Finding the biaxial strain in the (0001) plane that gives Fe4Co (R-3m) its wanted mean nearest-neighbour distance

This search asks at which biaxial strain in the (0001) plane Fe4Co (R-3m) reaches a mean nearest-neighbour distance of 2.317 Å, within 0.003 Å. UPET 0.3.1 with PET-MAD-S 1.6 supplies the values. Only the settings -3.6, -2.4, -1.2 and 0 % are available for a run, and the search stays within them.

The first run, at -2.4 %, gives 2.347 Å.

So far the value is too high. We know that stretching a crystal usually moves its atoms apart. This points to -3.6 % as the next setting, and it yields 2.318 Å. That is close enough to the target of 2.317 Å, and the search ends here.